The question now is which of 11 point defects in crystals that contain arsenic has a change in volume per atom of 2.128 %, to within 0.100 %. I calculate the change in volume per atom with PBEsol in GPAW, one candidate at a time. Here is the distance to the site's neighbours of each candidate, as found in earlier calculations.

<table>
<tr><th>candidate</th><th>crystal structure</th><th>defect</th><th>mean distance to neighbours (Å)</th></tr>
<tr><td>B3BiSbAs</td><td>P3m1</td><td>Si-doped, cell of 24 atoms</td><td>2.10</td></tr>
<tr><td>AlGaSbAs</td><td>P3m1</td><td>Ti-doped, cell of 36 atoms</td><td>2.60</td></tr>
<tr><td>Ga2In2SbAs3</td><td>R3m</td><td>Hg-doped, cell of 32 atoms</td><td>2.61</td></tr>
<tr><td>SrPd2As2</td><td>I4/mmm</td><td>25% Ag</td><td>2.62</td></tr>
<tr><td>AlAs</td><td>I-4m2</td><td>Se-doped, −1% biaxial strain in the (001) plane, cell of 54 atoms</td><td>2.54</td></tr>
<tr><td>In4As3P</td><td>Amm2</td><td>16.7% Sn</td><td>2.72</td></tr>
<tr><td>Na3AsS4</td><td>I-43m</td><td>Sn-doped, cell of 32 atoms</td><td>2.40</td></tr>
<tr><td>Be2SiGeAs4</td><td>I-4</td><td>Te-doped, cell of 32 atoms</td><td>2.53</td></tr>
<tr><td>AlGa5As6</td><td>P3m1</td><td>Fe-doped, cell of 36 atoms</td><td>2.38</td></tr>
<tr><td>Ga2AsN</td><td>P3m1</td><td>25% Ge</td><td>2.43</td></tr>
<tr><td>GaInAs2</td><td>P-4m2</td><td>Pb-doped, cell of 32 atoms</td><td>2.76</td></tr>
</table>

Earlier results for point defects in crystals that contain arsenic show that those with a larger distance to the site's neighbours mostly have a larger change in volume per atom. I use this to guide my choice.

Starting with Sn-doped Na3AsS4, I get 0.647 %. Too low, then. I move to Hg-doped Ga2In2SbAs3, whose distance to the site's neighbours is larger at 2.61 Å, and get 0.719 %. The value falls short, so I look for a larger distance to the site's neighbours and pick Pb-doped GaInAs2, at 2.76 Å. Its result is 2.608 %. A linear estimate from the last two runs gives a distance to the site's neighbours of about 2.72 Å. The closest candidate still available is In4As3P with 16.7% Sn, at 2.72 Å, and it comes out at 2.722 %. With In4As3P with 16.7% Sn the value went the wrong way, contrary to the rule of thumb. Clearly the distance to the site's neighbours does not decide everything, and the search continues. Since the value lies above the target, I choose a crystal with a smaller distance to the site's neighbours. This is SrPd2As2 with 25% Ag (2.62 Å), which gives 2.129 %. That meets the target 2.128 % within the tolerance, so the search ends with this crystal.